The question here is which of 11 crystals that contain tin has a volume per atom of 28.83 Å³, within 0.60 Å³. The volume per atom was calculated with PBE in VASP, for one candidate at a time.

For all candidates, the mean atomic mass is already known. The values are given in the following table.

```
candidate           mean atomic mass (u)
TiSn5 (P6/mmm)                     106.9
Ti2Sn (P6/mmm)                      71.5
Sn2SeS3 (P-4m2)                     68.8
Sn3PbS4 (P1)                        86.4
SnH7 (F-43m)                        15.7
SnTe3 (Cu3Au type)                 125.4
GeSn2 (I4/mmm)                     103.3
Sn3C (Pm-3n)                        92.0
ScSn3Se (P4mm)                      96.0
SnS (rock salt)                     75.4
SnO3 (P-1)                          41.7
```

In earlier results for crystals that contain tin, the mean atomic mass and the volume per atom mostly rise together, so that a higher mean atomic mass goes with a larger volume per atom. We use this to pick candidates. We started with ScSn3Se, which gives 27.76 Å³. This is below the target, so we turned to TiSn5, whose mean atomic mass of 106.9 u is higher. Its result is 28.70 Å³. This crystal therefore meets the requirement, and no further candidates need to be calculated.